# NaInS2 (R-3m): share of S replaced by Se required for a target linear thermal expansion coefficient at 300 K

At what share of S replaced by Se does the linear thermal expansion coefficient at 300 K of NaInS2 (R-3m) come to 18.32 ×10⁻⁶/K, within 0.09 ×10⁻⁶/K? This is settled by calculations with PBEsol in VASP. Runs could be performed at 0, 25, 75 and 100 % and at no other settings.

The first run, at 75 %, gives 20.09 ×10⁻⁶/K. This is too high, and a single run does not show which way to go, so a second run is made at 25 %. It gives 19.15 ×10⁻⁶/K. Since the last step fell short in the right direction, the next run goes on to 0 % and gives 18.32 ×10⁻⁶/K. This falls within the tolerance, which concludes the search.